Biaxial strain in the (001) plane required for a target density in Fe2Ni3Pt3 (P-4m2)

Calculations with PET-OMat-S in UPET 0.3.1 are used to find the biaxial strain in the (001) plane at which Fe2Ni3Pt3 (P-4m2) has a density of 14.1 g/cm³, within 0.1 g/cm³. No settings other than -3, -2, -1 and 0 % can be used for runs.

The first run, at -3 %, gives 14.6 g/cm³. The value obtained so far is too high. Since stretching a crystal usually lowers its density, -1 % was run next, and 14.3 g/cm³ was obtained. The last two runs, joined by a straight line, point to about +0.3 %. The nearest setting that can be used is 0 %, where 14.1 g/cm³ is found. The tolerance is met, and the search is concluded after three runs.

The runs are summarized in the following table in order of execution.

```
strain (%)  density (g/cm³)
-3                     14.6
-1                     14.3
0                      14.1
```